Determination of the share of Cu replaced by Pd that gives Be2Cu (cubic Laves) a specified lattice parameter a

Calculations with MACE-MPA-0 in MACE 0.3.16 are used to find the share of Cu replaced by Pd at which the lattice parameter a of Be2Cu (cubic Laves) comes to 5.9722 Å, to within 0.0040 Å. Calculations are available only at 0, 6.25, 12.5 and 25 %.

Initially, a run is made at 0 %. It returns 5.9538 Å.

A value that is too low at the very edge of the range leaves only one direction open. Accordingly, 6.25 % is tried next, with a result of 5.9743 Å.

This satisfies the tolerance. The search therefore ends, having required two runs in total.

If interpolated between the runs, a value of exactly 5.9722 Å is obtained at approximately 5.61 %.